Finding the share of Ge replaced by Si at which BaAlGeH (P3m1) has the desired lattice parameter a

At what share of Ge replaced by Si does the lattice parameter a of BaAlGeH (P3m1) reach 4.331 Å, within 0.002 Å? This is determined by calculations with PBE in Quantum ESPRESSO. The runs are restricted to the settings 0, 33.3, 66.7 and 100 %. Intermediate values cannot be computed.

Starting at 0 %, the result is 4.373 Å.

The first value, obtained at the extreme setting, exceeds the target. Only one side is left open, and the next run, with 33.3 %, gives 4.358 Å.

By a linear estimate from the last two runs, the target lies near 93 %. The closest available setting, 100 %, gives 4.330 Å.

Since this is within the tolerance, the search is closed, having taken three runs in total.